**Finding the biaxial strain in its plane that gives WMoS4 (single layer) the wanted film height**

We're searching for the biaxial strain in its plane that gives WMoS4 (single layer) a film height of 3.111 Å, plus or minus 0.004 Å, by running PBE in VASP 6.6.1 at several settings. We can only run the calculation at a fixed set of settings, namely -2, -1, 0, +1 and +2 %.

At −1 %, the first calculation comes out at 3.155 Å.

That's over the target, and a single run doesn't show the direction. So we try −2 %, and that gives 3.178 Å.

A linear estimate from the last two points puts the target near +0.9 %. So we go to +1 %, the closest available setting, and get 3.112 Å.

This result is within the tolerance, which ends the search.